Finding the share of Te replaced by Se that gives ZnCd3Te4 (Amm2) a target density

This brief looks for the share of Te replaced by Se at which ZnCd3Te4 (Amm2) has a density of 5.558 g/cm³, to within 0.010 g/cm³. The calculations use r2SCAN and are run with VASP 6.6.1. For reference, the available settings are 0, 25, 50, 75 and 100 %, and no others.

Starting at 25 %, the calculation gives 5.626 g/cm³. The value is above the target, and a single run cannot tell the direction, so we try 0 % next. The result is 5.656 g/cm³. A straight line through the last two runs reaches the target at about 82 %. The nearest available setting is 75 %, which gives 5.534 g/cm³. From the last two runs, a linear estimate gives roughly 60 %. The next run is at 50 %, the nearest available setting, with a result of 5.587 g/cm³. Neither 50 % nor 75 % gives a result within the tolerance, although the target of 5.558 g/cm³ lies between them and they are neighbours. The closer of the two is 75 %, at 5.534 g/cm³. Linear interpolation puts the target at about 64 %.